This search looks for the share of Ta replaced by Nb that gives TaVN2 (P-6) a formation energy of -1.2883 eV/atom ± 0.0009 eV/atom. The runs are made with PBEsol in Quantum ESPRESSO 7.5. Results can be obtained at 0, 33.3, 66.7 and 100 % only.

The search begins at 0 %, which gives -1.2940 eV/atom. The first run used an end setting. Its result is too low. So the remaining candidates all lie on one side. The run at 33.3 % comes next. It yields -1.2879 eV/atom. This matches the target of -1.2883 eV/atom within the tolerance. The search stops here. An exact value of -1.2883 eV/atom would lie at about 31.1 %, by interpolation between the runs.